Screening crystals of space group Pm by transverse speed of sound

Which of these 9 crystals of space group Pm reaches a transverse speed of sound of 1.3 km/s, within 0.1 km/s? We find out by running MACE-MPA-0 in MACE on one candidate after another.

Here is the mean nearest-neighbour distance for each candidate, taken from earlier calculations.

| candidate | mean nearest-neighbour distance (Å) |
|---|---|
| ZrSi3Ge2N8 | 1.79 |
| WGeO5 | 1.89 |
| Pd3PtSi3Ge | 2.46 |
| Ni3Au3Sn2 | 2.64 |
| Hf2TaNiSi4 | 2.47 |
| ZrHfTiNbO8 | 2.01 |
| TaNbV2O10 | 1.81 |
| BaZrAl4Si3Ge | 2.57 |
| HfTiNb4Mn2P4 | 2.48 |

Among crystals of space group Pm, a larger mean nearest-neighbour distance mostly goes with a lower transverse speed of sound, according to earlier results. That helps us pick the next candidate.

Our first calculation, for HfTiNb4Mn2P4, gives 3.1 km/s. Too high, so we move to a larger mean nearest-neighbour distance and try Ni3Au3Sn2 (2.64 Å), which gives 1.3 km/s. That is within the tolerance, so the search is over.